### Matching a target uniaxial stress in TaMo5N6 (C2/m) by varying the strain along [010] under uniaxial stress

The target is a uniaxial stress of 3.009 GPa for TaMo5N6 (C2/m), to within 0.800 GPa. Runs with PET-MAD-S 1.6 in UPET at different values of the strain along [010] under uniaxial stress are used to locate it. We were able to run the calculations at -2.4, -1.2, +1.2 and +2.4 %, and at no other settings.

At +2.4 %, the starting point, the result is 6.705 GPa. With the value too high, the choice of the next setting follows from the fact that more stretching needs more tensile stress. Accordingly, −1.2 % is tried next, and it yields −3.997 GPa. Drawing a straight line through the two most recent points gives roughly +1.2 % for the target. The closest setting we can use is +1.2 %, and it yields 3.371 GPa. This is within the tolerance of the target, so the search ends here.